I want to find the pressure at which the mean nearest-neighbour distance of NbCl4 (C2/m) reaches 2.3733 Å, within 0.0005 Å, using PBE+D3(BJ) calculations in VASP. For this, I am restricted to runs at 0, 0.5, 1 and 2 GPa.

I started at 0 GPa and got 2.3764 Å. Result is too high. From physics, pressure usually brings the atoms closer together. Next I ran 0.5 GPa, and it gave 2.3736 Å. Close enough to 2.3733 Å. Search done.